Target: an electron affinity of 4.73 eV, within 0.06 eV, among 9 films with (11-20) faces. Each candidate is calculated in turn with WC in SIESTA. All structures had been relaxed with PBE before these calculations. Earlier calculations provide the band gaps below for the candidates.

```
candidate         crystal structure    film  band gap (eV)
AgSnTeSe(11-20)                 R3m   8.4 Å          0.231
GaBP2(11-20)                   P3m1   3.5 Å          1.234
MgZnCdTe3(11-20)               P3m1   6.8 Å          1.968
AlGa2P3(11-20)                 P3m1   7.8 Å          1.260
AlInCdO4(11-20)                 R3m   5.0 Å          0.837
KCaCO3F(11-20)                P-6m2  10.3 Å          4.371
GaAlP2(11-20)                   R3m   9.7 Å          0.953
MgZnO2(11-20)                  P3m1   8.2 Å          2.144
ZnCdTe2(11-20)                 P3m1   6.8 Å          2.074
```

The choice is guided by earlier results for films with (11-20) faces: where the band gap is larger, the electron affinity is mostly smaller.

The first candidate is GaBP2(11-20), with an electron affinity of 4.27 eV.

This is too low, so a crystal with a smaller band gap is next: AlInCdO4(11-20), at 0.837 eV. It gives 4.77 eV.

This crystal satisfies the target within tolerance and is the one sought.